**KBr (rock salt): finding the biaxial strain in the plane normal to [001] that gives the wanted band gap**

For KBr (rock salt), which biaxial strain in the plane normal to [001] gives a band gap of 4.22 eV? A result within 0.01 eV counts. We find out with PBEsol in the unnamed code. Keep the available settings in mind. They are -3, -2.5, -2, -1.5, -1, -0.5, 0, +0.5, +1, +1.5 and +2.5 %, and nothing in between.

First run: at 0 %, we get 4.34 eV. This is above the target. One point alone shows no direction, so we add a run at +2.5 %. It gives 4.22 eV. The search ends here, after two runs, since this result meets the target within the tolerance.